The question is at which share of In replaced by Al the entropy at 298 K of InP (zinc blende) reaches 32 J/(K·mol of atoms), within 1 J/(K·mol of atoms). Calculations with PBEsol in VASP answer it. Calculations are available only at 0, 25, 50, 75 and 100 %, so the answer must be chosen from these settings.

The search begins at 100 % with a value of 21 J/(K·mol of atoms). The opening run, at the outermost setting, returned a value that is too low. The remaining candidates all lie on one side of it, so 75 % follows, with a result of 24 J/(K·mol of atoms). A linear estimate places the target at about 8 %. At 0 %, the nearest available setting, the result is 32 J/(K·mol of atoms). This agrees with the target of 32 J/(K·mol of atoms) within the tolerance, so the search ends after three runs.